Which of 10 crystals that contain sulfur has a band gap of 2.13 eV, within 0.09 eV? The band gap is calculated for one candidate at a time with WC in GPAW 26.7.0. The geometries were taken from a preceding relaxation with LDA. The table below lists the known mean atomic mass of every candidate.

| candidate | mean atomic mass (u) |
|---|---|
| Ba2TiSbS6 (P-3m1) | 63.66 |
| Tl2SnBiAsS6 (P3) | 91.25 |
| Cd2Hg3PbSe3S3 (P31m) | 113.91 |
| Li2SO3 (Cc) | 15.66 |
| Ba2TiNbS6 (P-3m1) | 60.78 |
| CdS (zinc blende) | 72.23 |
| ZnCd3S4 (P-43m) | 66.36 |
| ZnS (zinc blende) | 48.72 |
| CdZnS2 (P-4m2) | 60.48 |
| CdHgSeS (P3m1) | 106.01 |

For crystals that contain sulfur, earlier results indicate that the band gap is mostly smaller when the mean atomic mass is higher. The search makes use of this.

A first calculation for ZnCd3S4 yields 1.23 eV. Because this is too low, the search moves to ZnS, a crystal with a lower mean atomic mass of 48.72 u. Its result is 2.18 eV. With this result, the crystal sought has been found, after two runs in total.